**The biaxial strain in the (10-10) plane needed for a set density of LaYO3 (P3m1)**

Which biaxial strain in the (10-10) plane brings the density of LaYO3 (P3m1) to 5.99 g/cm³ within 0.01 g/cm³? PBE runs in VASP 6.6.1 decide it. Choice of setting is restricted to 0, +0.75, +1.5 and +2.25 %.

Start at +1.5 %, giving 5.95 g/cm³. The result so far is too low, and stretching a crystal usually lowers its density. 0 % is therefore next and gives 6.02 g/cm³. A straight line through the last two results points to about +0.64 %. +0.75 % is the nearest setting and gives 5.99 g/cm³. The target of 5.99 g/cm³ is met within tolerance, so the search stops here.